### The density of crystals that contain platinum and a search for a chosen value

In this part I wanted to find out which of 11 crystals that contain platinum has a density of 9.93 g/cm³, within 0.40 g/cm³. I calculated the density for one candidate at a time with PBEsol in the unnamed plane-wave code.

Since the mean atomic mass was already available for all candidates, I collected it in this table.

```
candidate           mean atomic mass (u)
Al2Pt (I4/mmm)                      83.0
PdPt3 (Cu3Au type)                 172.9
PtGe (zinc blende)                 133.9
YScPt2Bi2 (P-4m2)                  157.0
Al2PtIr (Heusler)                  110.3
Ni4PtRuSi6 (I-42m)                  58.3
Be2PtRu (P4/mmm)                    78.5
PtIr3 (Cu3Au type)                 192.9
YInPt2As (P4/nmm)                  133.8
Mn3Cu2PtSb3 (P3m1)                  94.7
Mn2Fe3Ni4Pt3 (Pm)                   91.5
```

My choice was guided by a trend in earlier results for crystals that contain platinum: those with a higher mean atomic mass mostly also have a higher density.

1. I began the search with Al2PtIr and obtained 13.19 g/cm³.
2. Because the result was too high, I looked for a lower mean atomic mass and chose Be2PtRu at 78.5 u. I got 12.08 g/cm³.
3. Since the result was above the target, I moved to a lower mean atomic mass and tried Ni4PtRuSi6 (58.3 u), which gave 7.25 g/cm³.

In the end, the search gave no crystal in the range I needed. My results and the search rule placed the wanted mean atomic mass between 58.3 u and 78.5 u, and none of the candidates still open to me has a value there. The nearest result I obtained belongs to Be2PtRu, with 12.08 g/cm³.